We searched 11 crystals that contain phosphorus for one with a band gap of 1.3 eV (within 0.1 eV). Candidates were calculated one after another with HSE06 in VASP.

We used the known mean atomic mass of the candidates, listed here.

```
candidate    structure  mean atomic mass (u)
InP           P6_3/mmc                  72.9
Ga2AsP          P4/mmm                  61.3
AlGa3P4           Amm2                  45.0
Al2GaP3           Imm2                  36.1
GaInP2           P-4m2                  61.6
GaIn3P4          P-4m2                  67.3
AlP               Imm2                  29.0
Ga2AsP           P-4m2                  61.3
BP         zinc blende                  20.9
InP        zinc blende                  72.9
Al2GaP3          I-4m2                  36.1
```

Among crystals that contain phosphorus, a higher mean atomic mass had mostly gone with a smaller band gap in earlier results, and we chose candidates accordingly.

The search began with Al2GaP3 (I-4m2). Its band gap was 2.3 eV. The value was above the target. We moved to a higher mean atomic mass and took Ga2AsP (P-4m2) (61.3 u), which gave 1.9 eV. Too high. The next candidate, InP (zinc blende), had a higher mean atomic mass of 72.9 u and came out at 1.4 eV. It was within the tolerance, so this crystal was the one sought and the search stopped.